The question addressed here is what strain along [001] under uniaxial stress gives Ga2Te5 (I4/m) an electronic permittivity of 12.16, allowing a deviation of 0.01. It is answered by calculations with r2SCAN in the unnamed code. The setting may take the values -2.4, -1.2, 0, +1.2 and +2.4 % and no others.

The value obtained at 0 %, the starting point, is 12.08. A second run at +2.4 % is needed to find the direction, since the value so far is too low. It returns 12.03. According to a straight line through the last two values, the target should be met at roughly -3.8 %. The run at -2.4 %, the nearest setting available, gives 12.16. As this lies within the tolerance around the target value, 12.16, the search stops here after three runs.